**Screening crystals of space group Pmm2 that contain phosphorus by bulk modulus**

Which of 11 crystals of space group Pmm2 that contain phosphorus has a bulk modulus of 61 GPa, within 1 GPa? Candidates are calculated one at a time with PET-MAD-S 1.6+D3(BJ) using UPET.

Previously calculated values of the formation energy are shown below. Each row is one candidate.

\begin{tabular}{lr}
\hline
candidate & formation energy (eV/atom) \\
\hline
In4SbAsP2 & -0.29 \\
AlIn3SbAsP2 & -0.35 \\
AlGaIn2P4 & -0.47 \\
Al4As3P & -0.62 \\
In6Sb2As3P & -0.29 \\
Al2In2SbAsP2 & -0.39 \\
Al6Sb2As3P & -0.46 \\
Al4SbAsP2 & -0.51 \\
Al3InSbAsP2 & -0.45 \\
Ga3In3Sb2As2P2 & -0.29 \\
B4P3N & -0.42 \\
\hline
\end{tabular}

Candidates are chosen with one trend in mind. In earlier results for crystals of space group Pmm2 that contain phosphorus, those with a higher formation energy mostly show a lower bulk modulus.

1. First, AlGaIn2P4 is calculated. It gives 74 GPa.
2. The result is above the target. The next candidate should have a higher formation energy. That is B4P3N, at −0.42 eV/atom, which gives 191 GPa.
3. This goes against the rule of thumb. B4P3N moved the result away from the target. Factors other than the formation energy play a part. To bring the value down, the search moves to a higher formation energy. With −0.29 eV/atom, In6Sb2As3P is chosen, and it gives 55 GPa.
4. The value is too low. The next crystal, AlIn3SbAsP2, has a lower formation energy of −0.35 eV/atom. The result is 61 GPa.

This crystal meets the target. No further candidates were checked.